## Log: band gap of Mg2ZnO3 (P-3m1) as a function of strain along [0001] under uniaxial stress

I am searching for the strain along [0001] under uniaxial stress that brings the band gap of Mg2ZnO3 (P-3m1) to 3.01 eV, within 0.01 eV. Each run is a PBEsol calculation in SIESTA 5.4.2. For this, I am restricted to runs at -1.6, -0.8, 0, +0.8 and +1.6 %.

Starting at 0 %, I get 3.07 eV. Too high. With a single point I cannot tell the direction, so I tried +0.8 % as well and got 3.01 eV. Done. +0.8 % gives 3.01 eV, close enough to 3.01 eV.